Target: a change in volume per atom of -7.87 % for LiCoSeO (R3m), within 0.30 %. Setting: pressure. Method: PBE+U in SIESTA 5.4.2. For this, the options are 1.5, 3, 4.5 and 6 GPa, with nothing outside that list.

We start at 3 GPa, which gives -4.58 %. Since the result is above the target and one run cannot show the way, the next run is at 4.5 GPa. It comes out at -6.24 %. Drawing a straight line through the last two results puts the target near 6.0 GPa. We run the nearest available setting, 6 GPa, and get -7.91 %. That falls within tolerance, which finishes the search in three runs.